Which of 11 crystals that contain phosphorus has a bulk modulus of 84.1 GPa within 2.0 GPa? The bulk modulus is calculated with PBEsol in the unnamed code, one candidate at a time. The table lists the volume per atom of each candidate from previous calculations.

| candidate | structure | volume per atom (Å³) |
|---|---|---|
| Al5InP6 | Pmm2 | 21.19 |
| B4PN3 | P3m1 | 7.13 |
| MgCdGe2P4 | I-4 | 22.01 |
| Mg2Si2As3P | C2 | 22.61 |
| ScP | rock salt | 18.09 |
| In3Sb2P | Imm2 | 31.26 |
| AlIn4P5 | R3m | 24.35 |
| In5As2P3 | I-4m2 | 26.48 |
| AlGa5As3P3 | Pm | 21.38 |
| Cu2PS4 | I-42m | 18.59 |
| Al3Ga2InP6 | P31m | 21.07 |

Since earlier results for crystals that contain phosphorus show that a larger volume per atom mostly goes with a lower bulk modulus, the choice follows this trend.

First, B4PN3 is calculated, giving 259.9 GPa.

Since the result is too high, we turn to a larger volume per atom and take AlIn4P5 (24.35 Å³). It gives 70.2 GPa.

The straight line through the last two results reaches the target near a volume per atom of 23.09 Å³. The nearest candidate left is Mg2Si2As3P (22.61 Å³), with 65.3 GPa.

Contrary to the rule of thumb, the result moved away from the target with Mg2Si2As3P. Factors other than the volume per atom play a role, and we go on. Being too low, the result calls for a smaller volume per atom. Al3Ga2InP6, with 21.07 Å³, gives 82.8 GPa.

This crystal matches the target of 84.1 GPa within tolerance and is the one sought, found after four runs.